This search covers 12 crystals of three elements. The target is a mean nearest-neighbour distance of 2.7587 Å, with a tolerance of 0.0300 Å, and I calculate the candidates singly with PBEsol in the unnamed code. The mean atomic mass of each candidate is already known and is listed below.

| candidate | structure | mean atomic mass (u) |
|---|---|---|
| Ti2CN | R3m | 30 |
| Sc3InN4 | Pmmm | 38 |
| Hf2TaN | Cmmm | 138 |
| Sc4InN5 | R-3m | 36 |
| Ru2SiGe | P2_1 | 76 |
| Nb4Ag2O11 | C2/m | 45 |
| MgZnO2 | Cmmm | 30 |
| TaSiGe2 | R-3m | 89 |
| Ta2IrW | Heusler | 184 |
| NbAl5Ni2 | I4/mmm | 43 |
| InBiO3 | R3c | 74 |
| AlCoAg | I4mm | 65 |

Earlier results for crystals of three elements indicate that the mean nearest-neighbour distance tends to be larger when the mean atomic mass is higher, so I chose candidates with this in mind. The first calculation, for Hf2TaN, gives 2.1819 Å. The value is below the target. I therefore chose Ta2IrW, with its higher mean atomic mass of 184 u, and got 2.7577 Å. This crystal meets the target of 2.7587 Å, and I stopped the search here.